A search among crystals that contain aluminium for a wanted value of band gap

Which of the 14 crystals that contain aluminium has a band gap within 0.20 eV of 2.56 eV? I calculated the candidates in turn with mBJ, using VASP. The geometries used here come from an earlier relaxation with PBEsol. Each candidate's mean atomic mass, which was available beforehand, is given below.

```
candidate  structure  mean atomic mass (u)
YSc2Al3N6       P2/m                  28.7
InAlSb2          R3m                  96.3
Al7GaN8           Cm                  23.2
AlN         wurtzite                  20.5
AlHO2           Pa-3                  15.0
AlGaInSb3       Imm2                  96.1
ScAl2InO6         R3                  31.0
Al2O3           Pnma                  20.4
ScAlN2          C2/m                  25.0
AlCuSn2P4        I-4                  56.5
LaAlO3          R-3c                  42.8
Al2B3P5           Cm                  24.1
AlInCu2O4      P-3m1                  41.6
ScAlInN3        I4mm                  38.1
```

The choice of the next candidate is guided by earlier results for crystals that contain aluminium, in which a higher mean atomic mass mostly coincided with a smaller band gap.

The first candidate is ScAl2InO6, with a calculated band gap of 5.42 eV. That is too high, so the next candidate should have a higher mean atomic mass: AlCuSn2P4, at 56.5 u. It gave 1.22 eV. A linear estimate from the last two points places the target near a mean atomic mass of 48.4 u. The closest remaining candidate is LaAlO3, at 42.8 u, which yielded 4.54 eV. After three runs, the search has not found a suitable crystal. The results and the guiding rule place the wanted mean atomic mass between 42.8 u and 56.5 u, yet no candidate left to try lies in that interval. The nearest value came from AlCuSn2P4, with 1.22 eV.